**Matching the lattice parameter c of Cd2Bi (P6_3/mmc) to a target by changing the pressure**

We search for the pressure that brings the lattice parameter c of Cd2Bi (P6_3/mmc) to 6.19 Å ± 0.01 Å. All runs use SevenNet-0 in SevenNet. Calculations can be done at 0, 1.5, 3 and 6 GPa only.

First run: 6 GPa, giving 6.09 Å. The current result is too low. It is known that pressure usually shortens the lattice parameters. This points to 1.5 GPa, which gives 6.17 Å. A straight line through the last two runs reaches the target at about 0.4 GPa. The nearest available setting is 0 GPa. It gives 6.19 Å. The target is met within the tolerance, and the search is complete.